Which pressure gives CdTe (zinc blende) a band gap of 1.04 eV? We accept any result within 0.05 eV. To find out, we run LDA calculations in the unnamed plane-wave code. Only the following settings can be chosen for a run: -2, -1, 0, 0.9, 2.1, 4.5, 9, 15, 22.5 and 30 GPa.

First we try -1 GPa. We obtain 0.54 eV. The value falls short of the target. To learn which way to go, we need another point. At 0.9 GPa we obtain 0.67 eV. From the last two runs, a linear estimate gives about 6.31 GPa. The nearest available setting is 4.5 GPa. It yields 0.86 eV. A straight line through the two latest points crosses the target at roughly 7.91 GPa. So we go to 9 GPa, the nearest setting. This gives 1.05 eV. The result is close enough to the target of 1.04 eV. We can stop the search now.